A crystal with the target minimum direct gap among crystals with the zinc-blende structure

To find which of 10 crystals with the zinc-blende structure has a minimum direct gap of 0.86 eV within 0.10 eV, I calculated the candidates one by one with B3LYP in PySCF. All calculations used structures that had previously been relaxed with r2SCAN. For all candidates, the mean atomic mass is known beforehand. The values are listed below.

```
candidate  mean atomic mass (u)
GaAs                         72
AlP                          29
GaSb                         96
GaN                          42
SiGe                         50
SiSn                         73
HgTe                        164
GaP                          50
BSb                          66
HgS                         116
```

In earlier results for crystals with the zinc-blende structure, the ones whose mean atomic mass is higher mostly have a minimum direct gap that is smaller. This trend, which I apply only within crystals with the zinc-blende structure, guided the choice. The minimum direct gap of GaAs, the first candidate, is 1.46 eV. Because this is too high, I picked SiSn next, with a higher mean atomic mass (73 u). The calculation yields 1.91 eV. The result for SiSn moved away from the target, contrary to the rule of thumb, so the mean atomic mass is clearly not the only factor. I continued the search from here. Since the result exceeds the target, the next candidate has a higher mean atomic mass. I took GaSb (96 u) and obtained 0.89 eV. The search therefore ends here, with this crystal as the one sought.